### Search over pressure for a prescribed lattice parameter a of Na2GeO3 (Cmc2_1)

Using VASP with AM05, we determined which pressure brings the lattice parameter a of Na2GeO3 (Cmc2_1) to 10.618 Å, allowing a deviation of 0.005 Å. Runs are available at 0, 5, 10 and 15 GPa and at no other settings.

The initial setting of 0 GPa results in 10.905 Å.

The current value is too high. As pressure usually shortens the lattice parameters, the appropriate next setting is 10 GPa, and this yields 10.616 Å.

With the target of 10.618 Å now matched within the tolerance, the search ends after two runs.